## Selecting by maximum gap near the Fermi level among phosphorus-doped crystals that contain sulfur

My question here is which of 12 phosphorus-doped crystals that contain sulfur reaches a maximum gap near the Fermi level of 0.55 eV, with a tolerance of 0.04 eV. I answered it by calculating candidates one after another with PBE in Quantum ESPRESSO. For each candidate I already have the distance to the site's neighbours from previous calculations, which the following table lists.

```
candidate,crystal structure,defect,mean distance to neighbours (Å)
Al2CS,R3m,"P-doped, −2% biaxial strain in the (0001) plane, cell of 28 atoms",2.30
CsHSO4,P2_1/c,"P-doped, cell of 28 atoms",2.09
CdS,wurtzite,"P-doped, +0.75% biaxial strain in the (0001) plane, cell of 36 atoms",2.53
Cd2TeS,P-4m2,"P-doped, cell of 32 atoms",2.54
MgCd3S4,P-43m,"P-doped, cell of 32 atoms",2.52
Cd2SeS,P3m1,"P-doped, cell of 36 atoms",2.52
Pb2SeS,R-3m,"P-doped, cell of 28 atoms",2.94
Cd4SeS3,P-43m,"P-doped, cell of 32 atoms",2.52
Zn2SeS,P-4m2,"P-doped, cell of 32 atoms",2.32
Cd4Se3S,P-43m,"P-doped, cell of 32 atoms",2.53
LiScS2,R-3m,"P-doped, cell of 28 atoms",2.62
PbS,I4/mmm,"P-doped, −0.5% biaxial strain in the (001) plane, cell of 32 atoms",2.93
```

My choice is guided by earlier results for phosphorus-doped crystals that contain sulfur, in which those with a larger distance to the site's neighbours mostly show a smaller maximum gap near the Fermi level.

1. The first candidate is P-doped Zn2SeS, with a maximum gap near the Fermi level of 1.37 eV.
2. The result is above the target. Moving to a larger distance to the site's neighbours, I took P-doped LiScS2, at 2.62 Å, which gives 1.28 eV.
3. This is too high, so I turned to a crystal with a larger distance to the site's neighbours: P-doped PbS, whose distance to the site's neighbours is 2.93 Å. It gives 0.27 eV.

The search therefore ends without a match. Taken together with the rule I followed in choosing candidates, the results so far place the wanted crystal at a distance to the site's neighbours between 2.62 Å and 2.93 Å, yet none of the candidates I have not tried falls in that interval. The nearest result came from P-doped PbS, at 0.27 eV.